Objective: find the strain along a shortest lattice vector under uniaxial stress at which the film height of NaSbTeSe (single layer) reaches 9.588 Å, within 0.004 Å. Method: PBEsol calculations in GPAW. Runs are available only at the following settings: -2.4, -1.2, 0, +1.2 and +2.4 %.

Starting at 0 %, the calculation gives 9.545 Å. The result is below the target. A second run at +1.2 % is needed to see which way to go, and it gives 9.524 Å. By a linear estimate, the target lies at about −2.5 %. Running at the nearest available setting, −2.4 %, gives 9.589 Å. The result meets the target of 9.588 Å within tolerance. The search ends after three runs.